**Mean nearest-neighbour distance of Cs2LiSbI6 (Fm-3m) as a function of pressure**

At which pressure does the mean nearest-neighbour distance of Cs2LiSbI6 (Fm-3m) reach 2.91 Å, within 0.01 Å? Calculations with PBEsol in the unnamed plane-wave code answer this. The data set covers 0, 1.5, 3 and 6 GPa and no other settings.

We start at 0 GPa. This gives 3.17 Å. The last value was too high. It is known that pressure usually brings the atoms closer together. The next run therefore uses 1.5 GPa, and the result is 3.07 Å.

A linear estimate from the last two runs gives about 3.9 GPa. We run at the nearest setting, 3 GPa, and get 3.00 Å. A linear estimate places the target at about 4.9 GPa. So the next run is at 6 GPa, which gives 2.91 Å. This is within the tolerance. The search ends here.